I ask at which strain along [001] under uniaxial stress the band gap of ZnGeN2 (Pna2_1) reaches 2.195 eV, within 0.010 eV, and answer this with r2SCAN calculations in VASP 6.6.1. For this question I was limited to -1, 0, +1 and +2 %.

My first run, at 0 %, gives 2.271 eV. The value lies above the target. With only one point I cannot tell the direction, so I try +2 % next and obtain 2.102 eV. From a linear estimate based on the last two runs, I expect the target near +0.9 %. I run the closest available setting, +1 %, and obtain 2.190 eV. The result agrees with 2.195 eV within the tolerance, which concluded the search. In total I made three runs.